Search for a chosen basal-plane Drude plasma energy among crystals that contain tungsten

Calculations with PBEsol in VASP 6.6.1 search 13 crystals that contain tungsten for a basal-plane Drude plasma energy of 5.358 eV, within 0.200 eV. One candidate is calculated at a time. Earlier calculations provide the Fermi velocity of all candidates. They are collected in the table below.

```
candidate  structure  mean Fermi velocity (×10⁵ m/s)
WMoB            P3m1                            5.77
Ta3W          P4/mmm                            5.73
TiWGe           I4mm                            3.44
WSiC2          P-4m2                            4.08
AlIr2W        P4/mmm                            7.94
AlCoIrW         P4mm                            4.49
Pt2WMo        P4/mmm                            4.16
TaWN            P3m1                            6.25
TiWSi           P3m1                            2.15
WMoN2          P-6m2                            6.40
AgW2       CdI2 type                            4.48
TaW           P4/mmm                            6.73
TiWN            P3m1                            5.43
```

In crystals that contain tungsten, the Fermi velocity and the basal-plane Drude plasma energy mostly rise together, as earlier results show. Those with a higher Fermi velocity thus tend to have a higher basal-plane Drude plasma energy. This guided the search.

The first candidate is TiWGe. Its basal-plane Drude plasma energy is 3.057 eV. The result is below the target. So the next candidate has a higher Fermi velocity: TiWN, at 5.43 ×10⁵ m/s. It gives 5.293 eV. The crystal meets the condition. The search took two runs.